The aim is the biaxial strain in the (0001) plane at which AlGaIn2P4 (R3m) has an in-plane stress of 2.3 GPa, to within 0.2 GPa. Calculations use PBEsol in VASP. The choice is limited to -1.6, -0.8, +0.8 and +1.6 %, since calculations are possible at these settings and at no others.

The search begins at −1.6 %, with a result of −2.6 GPa. It is known that more stretching needs more tensile stress. Because the current value is too low, the next run used −0.8 % and obtained −1.3 GPa. A straight line through the last two runs reaches the target at about +1.42 %. The nearest available setting, +1.6 %, gives 2.4 GPa. Since the result is within the tolerance, the search ends.

Taken together, the runs form the sequence shown in the table below, from first to last.

<table>
<tr><th>strain (%)</th><th>in-plane stress (GPa)</th></tr>
<tr><td>−1.6</td><td>−2.6</td></tr>
<tr><td>−0.8</td><td>−1.3</td></tr>
<tr><td>1.6</td><td>2.4</td></tr>
</table>